The biaxial strain in the (001) plane at which SrFe2As2 (I4/mmm) reaches a given mean nearest-neighbour distance

The question here is what biaxial strain in the (001) plane brings the mean nearest-neighbour distance of SrFe2As2 (I4/mmm) to 2.4898 Å, within 0.0010 Å. Runs with PBEsol in VASP 6.6.1 are used to find it. Within this data set, results can only be looked up at 0, +1, +2 and +3 %.

At 0 %, the first calculation gives 2.4755 Å. The current value is too low, and stretching a crystal usually moves its atoms apart. The search therefore moves to +1 %, which gives 2.4823 Å. The last two runs define a straight line that meets the target at about +2.1 %. The nearest setting available is +2 %, where the calculation gives 2.4901 Å. That lies close enough to the target of 2.4898 Å, so no further runs are needed.